# Search over biaxial strain in the (0001) plane for a target minimum direct gap in B6PN5 (R3)

The target is a minimum direct gap of 3.45 eV for B6PN5 (R3), within 0.03 eV. To find the biaxial strain in the (0001) plane that gives it, runs with PBEsol in Quantum ESPRESSO 7.5 were made. For this search, the permitted settings are -3.6, -2.4, -1.2 and 0 % and no others.

The search begins at −3.6 %, which gives 3.25 eV. A value that is too low, from a first run at an extreme setting, leaves settings on one side only. Next in line was −2.4 %, which gave 3.46 eV. With this, the search is complete after two runs. Between the runs, interpolation gives about −2.46 % for exactly 3.45 eV.